Which of 14 crystals that contain germanium reaches a Young's modulus of 86.9 GPa, within 3.0 GPa? We compute candidates one by one using LDA in CP2K.

For each candidate, the mean nearest-neighbour distance is already known from earlier calculations. The table collects these values.

```
candidate,structure,mean nearest-neighbour distance (Å)
Ge2TeS,R-3m,2.7475
SiGe,NiAs type,2.5822
SiGeO4,F-43m,1.6134
Ge4Sn,I-4m2,2.4854
Al2GeSe,I-42d,2.4346
Ge4TeSe3,R3m,2.6496
Si4Ge6SnPb,Pmm2,2.4063
In2GeTe4,R-3m,2.8958
Si4Ge5Sn,I-4,2.3940
Ge2SnTe2Se,P3m1,2.8297
GeC,zinc blende,1.9511
SiGe2Sn,Pmm2,2.4565
Ge2TeSe,Pm,2.6571
ZnNi2Ge,Heusler,2.4538
```

For crystals that contain germanium, earlier results link a larger mean nearest-neighbour distance to a lower Young's modulus in most cases. That guides which candidate comes next. We start with Si4Ge6SnPb and get 122.7 GPa. We need a lower value and turn to SiGe, with a larger mean nearest-neighbour distance of 2.5822 Å. It returns 86.1 GPa. The result meets the target of 86.9 GPa, so this crystal is the answer.